Among 13 point defects in crystals that contain cadmium, a crystal with a change in volume per atom of 1.8 % is sought, with a tolerance of 0.1 %. Each candidate is calculated in turn, using PBE in the unnamed code. For each candidate, the distance to the site's neighbours is available from earlier calculations. The table that follows gives these values.

| candidate | crystal structure | defect | mean distance to neighbours (Å) |
|---|---|---|---|
| Cd3SeS2 | I-4m2 | Br-doped, cell of 30 atoms | 2.9088 |
| Cd5Se2S3 | Cm | 16.7% Bi | 2.8610 |
| CdSnF6 | R-3 | Ga-doped, +3% biaxial strain in the (0001) plane, cell of 32 atoms | 1.9205 |
| CdS | P6_3mc | Se-doped, cell of 48 atoms | 2.6581 |
| CdCuF4 | I4/mcm | Cr-doped, cell of 24 atoms | 1.9349 |
| Zn7CdS8 | P3m1 | Li-doped, cell of 64 atoms | 2.3754 |
| MgZn3Cd2O6 | C2 | 25% Sb | 2.1642 |
| Zn2Cd3S5 | Cm | Mg-doped, cell of 30 atoms | 2.4636 |
| MnCd2S3 | P3m1 | 25% In | 2.6743 |
| ZnCdTe2 | R3m | Sb-doped, cell of 28 atoms | 3.0044 |
| Cd2HgTe2Se | Imm2 | Sb-doped, cell of 30 atoms | 2.7676 |
| MgCdS2 | P3m1 | Ga-doped, cell of 36 atoms | 2.4571 |
| CdHg2Te2Se | P3m1 | As-doped, cell of 24 atoms | 2.6302 |

Within point defects in crystals that contain cadmium, earlier results show a trend. Those whose distance to the site's neighbours is larger mostly have a change in volume per atom that is larger. This trend guides which candidate is taken next.

The first calculation is for Br-doped Cd3SeS2. It yields a change in volume per atom of 2.0 %. Since the result lies above the target, a crystal with a smaller distance to the site's neighbours is taken next: Cd5Se2S3 with 16.7% Bi, at 2.8610 Å, which gives 1.8 %. The target was 1.8 %, and this result lies within the tolerance. This crystal is therefore the one that was sought.